Searching crystals that contain thallium for a wanted mean nearest-neighbour distance

This entry follows a search through 9 crystals that contain thallium for a mean nearest-neighbour distance of 2.943 Å, within 0.020 Å. Each candidate is calculated in turn with PBE+D3(BJ), using CP2K. For each candidate, the mean atomic mass is already available:

| candidate | mean atomic mass (u) |
|---|---|
| Cs3TlCl6 (Fm-3m) | 81.58 |
| TlAg3 (Fm-3m) | 132.00 |
| MgTl2As2 (R-3m) | 116.58 |
| Tl3Ag (Fm-3m) | 180.25 |
| InTlSbN (P3m1) | 113.74 |
| GaTlSeS (P3m1) | 96.28 |
| Tl2Te5 (I4/m) | 149.54 |
| GaTlGe2Te2 (R3m) | 112.43 |
| KTlO2 (R-3m) | 68.87 |

Since earlier results for crystals that contain thallium show a higher mean atomic mass mostly going with a larger mean nearest-neighbour distance, the search follows that pattern when choosing candidates.

We start with Tl3Ag, which gives 3.246 Å. Too high. We move to a lower mean atomic mass and try Tl2Te5 (149.54 u), which gives 2.948 Å. That matches the target of 2.943 Å, so the search ends here.